I used PBE in CP2K to find which of 8 crystals of space group P-6m2 that contain oxygen reaches a maximum zone-centre phonon frequency without LO shift of 595 cm⁻¹. The tolerance was 7 cm⁻¹, and each run covered one candidate. I looked up the bulk modulus for each candidate in earlier calculations. The table below lists them.

```
candidate  bulk modulus (GPa)
CaZnO2                    100
LaScO3                    109
ScGaIn2O6                 159
Y2Te2O                     60
LaScIn2O6                 120
BaCaO2                     78
LuGaIn2O6                 148
SrCaO2                     87
```

The choice was guided by earlier results for crystals of space group P-6m2 that contain oxygen. In those, a higher bulk modulus mostly came with a higher maximum zone-centre phonon frequency without LO shift. The first candidate is BaCaO2. Its maximum zone-centre phonon frequency without LO shift comes out as 455 cm⁻¹. The result is below the target. I moved to a crystal with a higher bulk modulus, LaScIn2O6 with 120 GPa. It comes out at 598 cm⁻¹. That settles it, after two runs in total.